**Target density within crystals that contain silver**

Sought among 13 crystals that contain silver: a density of 2.6 g/cm³, within 0.2 g/cm³. Candidates are calculated one at a time with PBE in Quantum ESPRESSO 7.5.

Known mean atomic mass of each candidate:

\begin{tabular}{lr}
\hline
candidate & mean atomic mass (u) \\
\hline
AlAg (Cmmm) & 67.43 \\
CdAg2 (Immm) & 109.38 \\
AgBF4 (Cmcm) & 32.45 \\
In8AgAu (C222) & 122.34 \\
Cu2AgRh (P3m1) & 84.47 \\
Mn2Ag3Pd3 (I4mm) & 94.09 \\
AlCu3Ag (R3m) & 65.10 \\
CoCuAg (P3m1) & 76.78 \\
In2CuAgSe4 (I-4) & 89.62 \\
CuAgO (Cmme) & 62.47 \\
LaAgO3 (cubic perovskite) & 58.96 \\
NaAg4Br5 (C2/m) & 85.40 \\
KAgN2O4 (Cm) & 29.87 \\
\hline
\end{tabular}

For crystals that contain silver, earlier results link a higher mean atomic mass mostly to a higher density. The choice of candidates follows this.

Starting with In2CuAgSe4: density 5.5 g/cm³.

The value is above the target, so the next candidate has a lower mean atomic mass. This is LaAgO3 (58.96 u), which gives 7.1 g/cm³.

For LaAgO3 the value went the wrong way, so mean atomic mass is not the only factor. Continuing. Since the value is too high, we choose KAgN2O4, whose mean atomic mass is lower at 29.87 u. The result is 2.6 g/cm³.

Close enough to 2.6 g/cm³, so this is the crystal sought.